Which of 11 films that contain oxygen has an ionisation energy of 6.57 eV, within 0.07 eV? To answer this, the ionisation energy is calculated for one candidate at a time with HSE06 in the unnamed plane-wave code. The calculations start from structures previously relaxed with PBE.

For each candidate, the band gap is known from earlier calculations and is given here.

```
candidate         crystal structure                     film  band gap (eV)
Mg3Zn4Cd2O9(010)                  –  15 Å, Cd at the surface            2.3
AlInO3(11-20)                   R3c                   10.4 Å            3.2
Sc2TaNbO8(010)                 Cmmm                   10.4 Å            3.4
ZnAlInO4(11-20)                 R3m                    4.9 Å            2.7
SrTiO3(100)                  I4/mcm                   11.1 Å            4.0
Mg2TiGeO6(0001)                   –   9 Å, Ge at the surface            5.1
KSbO3(11-20)                    R-3                   11.0 Å            3.9
MgWO4(010)                     P2/c                   11.5 Å            5.0
ScInO3(11-20)                   R3c                    8.2 Å            3.3
SnO2(100)                  P4_2/nmc                   10.8 Å            1.6
ZrO2(100)                    Pca2_1                   13.3 Å            5.1
```

Guided by earlier results for films that contain oxygen, in which a larger band gap mostly came with a higher ionisation energy, the search picks its candidates accordingly. Calculation begins with MgWO4(010), which gives 8.13 eV. Too high a result leads to Mg3Zn4Cd2O9(010), a candidate with a smaller band gap (2.3 eV). The calculation gives 6.03 eV. The last two results, on a straight line, point to a band gap near 3.0 eV. Among the candidates not yet calculated, AlInO3(11-20) (3.2 eV) lies nearest and gives 7.58 eV. Joining the last two results by a straight line gives a band gap of roughly 2.6 eV for the target. With a band gap of 2.7 eV, ZnAlInO4(11-20) is the closest of those left, and its result is 6.59 eV. This crystal is therefore the one sought, and the search ends.